The question was which of 13 crystals of space group P2_1/m comes to a band gap of 1.490 eV, within 0.200 eV. I calculated the band gap one candidate at a time with r2SCAN+rVV10 in VASP. The geometries come from an earlier relaxation with r2SCAN+D3(BJ), not from these calculations. The mean atomic mass was known beforehand for all candidates, and I have listed it in the table below.

\begin{tabular}{lr}
\hline
candidate & mean atomic mass (u) \\
\hline
MgSnO2 & 43.8 \\
TiSe3 & 71.2 \\
SbAsO4 & 43.4 \\
TiTe3 & 107.7 \\
BiSbTe2Se & 133.0 \\
MoTe2 & 117.0 \\
CdSnO2 & 65.8 \\
ReMoS4 & 68.4 \\
SbPO4 & 36.1 \\
Mo2SeS3 & 61.2 \\
SnSeS & 76.6 \\
ZrS3 & 46.9 \\
ZnSCl & 44.3 \\
\hline
\end{tabular}

Earlier results for crystals of space group P2_1/m show that those with a higher mean atomic mass mostly have a smaller band gap, and I used this to guide the choice. The search began with TiSe3, at 0.164 eV. The value fell short, so I went on to SbAsO4, whose mean atomic mass of 43.4 u is lower. It came out at 3.751 eV. The last two results, joined by a straight line, point to a mean atomic mass of about 60.9 u. Among the remaining crystals Mo2SeS3 is closest, with 61.2 u, and it gave 0.895 eV. Since the result was below the target, I moved to ZrS3, with a lower mean atomic mass of 46.9 u, and got 1.435 eV. That matches 1.490 eV, so this crystal is the one the search was after.